Problem: at which strain along [100] under uniaxial stress does the effective hole mass of Al3GaO6 (Cm) reach 3.55 mₑ, to within 0.04 mₑ? This is answered by calculations with PBE in VASP 6.6.1. The runs are restricted to -1, 0, +1 and +2 %, and no other settings are available.

We start at 0 % and obtain 3.96 mₑ.
Since the result exceeds the target and one run gives no direction, we next try +1 % and obtain 4.04 mₑ.
Reversing direction, at -1 % the result is 3.55 mₑ.
The result agrees with the target of 3.55 mₑ within the tolerance, so no further runs are needed.